**Finding the thickness of a film with (0001) faces that gives Zr3CN (R-3) a chosen work function**

Here we look for the thickness of a film with (0001) faces at which the work function of Zr3CN (R-3) equals 3.967 eV, within 0.009 eV, based on PBE calculations in SIESTA. Before these calculations, all structures had been relaxed with PBEsol. Runs are available only at the following settings: 5.3, 10.5, 15.8 and 21.1 Å.

A first run at 21.1 Å yields 4.144 eV. A first run at the edge of the range gave too high a value. There is nothing further out to try, so the search moves inward to 10.5 Å, which yields 4.113 eV. Going the same way a bit further, the run at 5.3 Å gives 3.966 eV. This result is close enough to the target of 3.967 eV, and the search stops after three runs.